Let's find, for Be3CdHgSe5 (Imm2), the strain along [100] under uniaxial stress at which the transverse strain is 0.6 %, allowing 0.1 % either way. The calculations are done with MACE-MPA-0+D3(BJ) in MACE. The runs available to us cover -2.4, -1.2, +1.2 and +2.4 %, and nothing in between.

First we try -1.2 %, which gives 0.3 %. So far the result is too low. We know that a crystal that is stretched in one direction usually shrinks across it. That points us to -2.4 %, which comes out at 0.6 %. Close enough to 0.6 %, and the search ends after two runs.